The question is which of 13 elemental crystals has a density of states near the Fermi level of 0.4 states/eV per atom, to within 0.1 states/eV per atom. The density of states near the Fermi level is calculated for one candidate at a time with the unnamed code at the r2SCAN level. The volume per atom of every candidate is already known from previous calculations. The values are as follows.

<table>
<tr><th>candidate</th><th>structure</th><th>volume per atom (Å³)</th></tr>
<tr><td>Ta</td><td>bcc</td><td>18.0</td></tr>
<tr><td>Al</td><td>hcp</td><td>16.0</td></tr>
<tr><td>Sn</td><td>diamond</td><td>35.4</td></tr>
<tr><td>Nb</td><td>Fddd</td><td>18.4</td></tr>
<tr><td>Ir</td><td>hcp</td><td>14.3</td></tr>
<tr><td>Ru</td><td>hcp</td><td>13.5</td></tr>
<tr><td>Sn</td><td>bcc</td><td>26.8</td></tr>
<tr><td>Sn</td><td>I4_1/amd</td><td>27.6</td></tr>
<tr><td>Pt</td><td>R-3m</td><td>15.4</td></tr>
<tr><td>Nb</td><td>Cccm</td><td>18.5</td></tr>
<tr><td>Sn</td><td>P6_3/mmc</td><td>35.4</td></tr>
<tr><td>Ti</td><td>hcp</td><td>17.3</td></tr>
<tr><td>W</td><td>Cccm</td><td>16.3</td></tr>
</table>

The choice is guided by earlier results for elemental crystals, in which the density of states near the Fermi level is mostly lower where the volume per atom is larger.

The first candidate is Ru, whose density of states near the Fermi level comes out at 0.8 states/eV per atom. This is too high, so a crystal with a larger volume per atom is taken next: Nb (Cccm), whose volume per atom is 18.5 Å³. It gives 1.0 states/eV per atom. The calculation for Nb (Cccm) runs counter to the rule of thumb and takes the result further from the target. Clearly, the volume per atom is not the whole story, and the search continues. To lower the result, a candidate with a larger volume per atom is needed, and Sn (I4_1/amd) (27.6 Å³) is calculated next, giving 0.4 states/eV per atom. This is the crystal that was sought, and the search ends after three runs.